Tuning the density of MnAl2Te4 (Fmm2) by biaxial strain in the (001) plane

This section finds the biaxial strain in the (001) plane at which the density of MnAl2Te4 (Fmm2) comes to 4.95 g/cm³, within 0.01 g/cm³, using calculations with PBEsol in GPAW. Calculations are available only at -2.4, -1.6, -0.8 and 0 %.

A first run at -0.8 % yields 4.91 g/cm³. So far the value is too low. It is known that stretching a crystal usually lowers its density, and this points to -1.6 % as the next setting. The calculation there gives 4.95 g/cm³. The target is reached within the tolerance, and the search finishes here.